To find a crystal with a Debye temperature of 497.26 K within 10.00 K among 12 crystals of three elements, candidates are calculated one after another with SevenNet-l3i5 in SevenNet 0.13.0.

Each candidate comes with a known mean atomic mass, listed here.

```
candidate	structure	mean atomic mass (u)
HfVO4	P-42_1m	48.90
FeCoPd2	Pmmm	81.90
ScInO3	R3c	41.55
Sc4Se3O3	R32	46.47
Mg3Zn4O7	R3m	31.89
LaPt2Si2	I4/mmm	117.05
Mn5CoPt2	I4/mmm	90.47
AlFe3O6	R3	29.05
MgGeN2	P3m1	31.24
Ru4Si3Ge	R3	70.15
TiMoC	R3m	51.94
Ti2SO3	Amm2	29.30
```

For crystals of three elements, earlier results link a higher mean atomic mass with a lower Debye temperature in most cases, which indicates where to look next. Calculation starts with Mn5CoPt2, whose Debye temperature comes out at 355.92 K. A value that is too low calls for a lower mean atomic mass, so TiMoC, whose mean atomic mass is 51.94 u, is calculated next, giving 432.66 K. With the result below the target, the search moves to a lower mean atomic mass and takes ScInO3 (41.55 u), which gives 492.04 K. This crystal is the one sought, which ends the search after three runs.